Which of these 12 crystals of three elements has a volume per atom of 13.681 Å³, to within 0.700 Å³? To find out, we calculate the volume per atom for one candidate at a time, using r2SCAN in the unnamed plane-wave code. Before we start, it helps to look at the known mean atomic mass of each candidate, listed below.

| candidate | structure | mean atomic mass (u) |
|---|---|---|
| Si5Ge2Sn | Cm | 50.5 |
| Al2InN3 | Cmc2_1 | 35.1 |
| Ti2AlN | R-3m | 34.2 |
| TaV3C4 | Pm-3m | 47.7 |
| Al3Co2Ru | P4/mmm | 50.0 |
| FeNiCl4 | Cmmm | 42.7 |
| LaInAs | I4_1md | 109.6 |
| ScNbMo2 | P2/m | 82.4 |
| ZnAl2Se4 | I-4 | 62.2 |
| Sc5AlN6 | P-3m1 | 28.0 |
| K3Na3Bi2 | P-6m2 | 75.5 |
| GaIn2N3 | Imm2 | 56.9 |

Earlier calculations on crystals of three elements show a trend that guides our choice: crystals of this kind with a higher mean atomic mass mostly have a larger volume per atom.

1. We start with ZnAl2Se4, whose volume per atom comes out as 24.183 Å³.
2. Since the value exceeds the target, the next candidate should have a lower mean atomic mass. The calculation for Ti2AlN, whose mean atomic mass is 34.2 u, gives 13.177 Å³.

Because this result is within the tolerance, this crystal is the one we were looking for.